The question for this entry: which of 10 crystals of space group P3m1 has a density of 6.8 g/cm³, within 0.1 g/cm³? We calculate the density with rev-vdW-DF2 in VASP 6.6.1, one candidate at a time.

We have the mean atomic mass for all candidates in hand. Here it is.

```
candidate   mean atomic mass (u)
HgCdSe2                   117.74
Sc2MnGeTe5                 95.05
Hf2SeS3                    88.69
BaSnCO                     71.01
InGe2BiSe5                 95.99
Ti5TeSe8S                  68.72
Ca3SiSe                    45.46
RePbSe2S2                 102.58
VPt2Se3S3                  86.02
AlSnPS                     52.18
```

A useful guide for crystals of space group P3m1: in earlier results, a higher mean atomic mass mostly came with a higher density. We choose candidates with this in mind.

For RePbSe2S2, the first candidate, the density is 7.6 g/cm³.

That is too high, so next we take a crystal with a lower mean atomic mass: VPt2Se3S3, whose mean atomic mass is 86.02 u. It gives 7.3 g/cm³.

From the two latest results, a straight line gives a mean atomic mass of roughly 58.42 u. Among those left, AlSnPS is nearest with 52.18 u, and its result is 3.6 g/cm³.

The result is below the target. We move to a higher mean atomic mass and pick BaSnCO (71.01 u), which gives 5.7 g/cm³.

Closing this search with no result. The mean atomic mass we need lies between 71.01 u and 86.02 u, judging from the results and from the rule we used to choose candidates. There is no candidate left untried in that range. Our best result was 7.3 g/cm³, obtained for VPt2Se3S3.